# Search over pressure for a target lattice parameter c in BaO (NiAs type)

The task is to find the pressure at which the lattice parameter c of BaO (NiAs type) reaches 6.503 Å, within 0.010 Å, using HSE06 calculations in VASP 6.6.1. Only the settings 0, 4, 8, 12 and 16 GPa were available for the runs.

The search begins at 0 GPa, with a result of 6.593 Å. It is known that pressure usually shortens the lattice parameters. With the current value too high, this points to 4 GPa, and the result there is 6.502 Å. With this value inside the tolerance, the search stops after two runs. Between the runs, an interpolation places the setting for exactly 6.503 Å near 3.96 GPa.